**Tuning the volume per atom of GaInSb2 (R3m) by varying the biaxial strain in the (0001) plane**

We sought the biaxial strain in the (0001) plane at which the volume per atom of GaInSb2 (R3m) reaches 33.200 Å³, within 0.100 Å³. The volume per atom was calculated with TPSS in VASP 6.6.1. Only -2.4, -1.2, 0, +1.2 and +2.4 % are available as settings for the runs.

Starting at 0 %, we obtain 32.671 Å³. The current result is too low. Because stretching a crystal usually gives it more volume, the search moved to +2.4 %, which gave 33.818 Å³.

A straight line through the last two runs reaches the target at about +1.1 %. The nearest available setting is +1.2 %, which gives 33.243 Å³. This is within the tolerance, and the search ends.